We want to find the strain along [010] under uniaxial stress at which ZrNiPt2Ge4 (Pm) has a transverse strain of 0.687 %, give or take 0.070 %. To do so, we run calculations with PBEsol in VASP. The calculations can only be carried out at a fixed set of settings, namely -2, -1, +1 and +2 %.

A first calculation at +2 % yields -0.723 %.
It is known that a crystal that is stretched in one direction usually shrinks across it. Because the result obtained so far is too low, the next run uses -1 %, and it yields 0.373 %.
A straight line through the last two runs reaches the target at about -1.9 %. The nearest available setting is -2 %, which gives 0.734 %.
The value now falls within the accepted range around the target, so the search is complete after three runs.